Which of the crystals that contain copper has the wanted formation energy

We search 12 crystals that contain copper for a formation energy of −0.8826 eV/atom, within 0.0500 eV/atom, calculating one candidate at a time with PBEsol in Quantum ESPRESSO 7.5. Earlier calculations provide the mean nearest-neighbour distance for each of the candidates, which we collect in the table below.

| candidate | structure | mean nearest-neighbour distance (Å) |
|---|---|---|
| ZnCu3Pd2 | P-3m1 | 2.5360 |
| Sc2CuSO3 | P-6m2 | 2.0642 |
| ZnCuO2 | P3m1 | 1.9374 |
| GaInCu2O4 | P-3m1 | 1.8963 |
| CuAuSn2 | P-3m1 | 2.6666 |
| HfCu | CsCl type | 2.7632 |
| Cu3Ir | Pmm2 | 2.5413 |
| Sc2CuSiN4 | P-6m2 | 1.9407 |
| InCuO2 | R-3m | 1.9111 |
| Cu4TeSeS2 | P-6m2 | 2.4787 |
| CdCuSe2 | R3m | 2.4299 |
| CuCl | wurtzite | 2.2709 |

Earlier results for crystals that contain copper show that those with a larger mean nearest-neighbour distance mostly have a higher formation energy, and we use this to guide the choice of the next candidate.

CuCl is calculated first, and its formation energy is −0.4103 eV/atom. That is too high, so the next candidate should have a smaller mean nearest-neighbour distance: Sc2CuSiN4, with 1.9407 Å, which gives −0.8346 eV/atom. This is the crystal we were looking for, so the search ends here after two runs.